This search varies the biaxial strain in the (001) plane for CoPt7 (Fm-3m) until its density comes within 0.01 g/cm³ of 19.45 g/cm³. Each run uses SevenNet-0 in SevenNet 0.13.0. Runs are possible only at -2, -1, 0, +1 and +2 %.

The first run, at +1 %, gives 19.30 g/cm³. The current result is too low. It is known that stretching a crystal usually lowers its density. This points to -1 %, which gives 19.45 g/cm³. With this result inside the tolerance, the search ends. It takes two runs in all.